Determination of the share of Sb replaced by As yielding a specified lattice parameter a for Sb (R-3m)

The question is at which share of Sb replaced by As the lattice parameter a of Sb (R-3m) comes to 3.8015 Å, within 0.0300 Å. It was answered by calculations with PBE using CP2K 2026.2. Results can be obtained at 0, 37.5, 62.5, 75 and 100 %, and at no other settings.

Initially, a value of 4.1746 Å was obtained at 37.5 %. As the value was too high and the direction of change was not yet known, a second run was made at 62.5 %. It gave 4.0357 Å. The last step went in the right direction but not far enough, so the next run was made further on, at 100 %. It gave 3.8132 Å. With this, the target was reached to within the tolerance after three runs in total.